## How to tune the minimum optical phonon frequency of VPt (Pmma) through the strain along [001] under uniaxial stress

At which strain along [001] under uniaxial stress does the minimum optical phonon frequency of VPt (Pmma) reach 80.44 cm⁻¹? We allow a tolerance of 0.80 cm⁻¹ and find the answer with MEAM calculations in LAMMPS. It helps to know from the start that runs are possible only at 0, +1.5, +3 and +4.5 % and at no setting in between.

The search starts at 0 %, where the result is 88.41 cm⁻¹. With +3 %, the next run gives 81.91 cm⁻¹. We chose this setting because the first run, made at one end of the range, gave a value that was too high, which leaves only the settings on one side. The value moved toward the target without reaching it. The next run goes further, to +4.5 %, and gives 77.86 cm⁻¹. The search stops here with no match. A straight line between the results for +3 % and +4.5 % reaches 80.44 cm⁻¹ at about +3.5 %, but those two neighbouring settings are the nearest we can use, and neither result is within the tolerance. The closer one is +3 %, at 81.91 cm⁻¹.

It helps to see all the runs side by side, so they are summarized below in the order in which they were done.

| strain (%) | min. optical phonon at Γ (cm⁻¹) |
|---|---|
| 0 | 88.41 |
| 3 | 81.91 |
| 4.5 | 77.86 |